We search among 9 crystals that contain gallium for a crystal with a band gap of 5.663 eV, within 0.100 eV. We calculate the band gap for one candidate at a time with LDA in GPAW.

The following table collects the formation energy of each candidate as obtained in earlier calculations.

```json
[
  {"candidate": "Nb3Ga (Pm-3n)", "formation energy (eV/atom)": -0.21},
  {"candidate": "GaAgTe2 (I-42d)", "formation energy (eV/atom)": -0.22},
  {"candidate": "ZnGaNiBi (P3m1)", "formation energy (eV/atom)": -0.08},
  {"candidate": "GaTlF4 (I-4m2)", "formation energy (eV/atom)": -2.33},
  {"candidate": "CsGaF4 (I-4m2)", "formation energy (eV/atom)": -2.77},
  {"candidate": "GaInSbAs (R3m)", "formation energy (eV/atom)": -0.10},
  {"candidate": "Al3GaAs2P2 (Pm)", "formation energy (eV/atom)": -0.48},
  {"candidate": "GaAlSb2 (F-43m)", "formation energy (eV/atom)": -0.14},
  {"candidate": "AlGaIn2Sb4 (Pmm2)", "formation energy (eV/atom)": -0.11}
]
```

The choice of candidates follows a trend seen in earlier results for crystals that contain gallium. In these, a higher formation energy usually comes with a smaller band gap.

The search begins with AlGaIn2Sb4, which yields 0.180 eV.

The result lies below the target, which points to CsGaF4 with its lower formation energy of -2.77 eV/atom. It yields 5.678 eV.

The value matches the target of 5.663 eV within the tolerance, so this crystal ends the search after two runs.